This search finds the thickness of a film with (001) faces that brings the minimum direct gap of ZrO2 (I4_1/amd) to 3.39 eV, with a tolerance of 0.02 eV. All runs were done with PBEsol in Quantum ESPRESSO. For this question, the choice is limited to 5.3, 8, 10.7 and 13.3 Å, since those are the only settings at which runs are possible.

The first run, at 5.3 Å, gives 3.73 eV.

Starting from an extreme setting, the first result was too high. Settings on that side are exhausted by definition, so we move inward to 10.7 Å. The result there is 3.30 eV.

With the target bracketed by 5.3 Å and 10.7 Å, we choose 8 Å in between. This gives 3.40 eV.

That result is close enough to the target, and the search ends.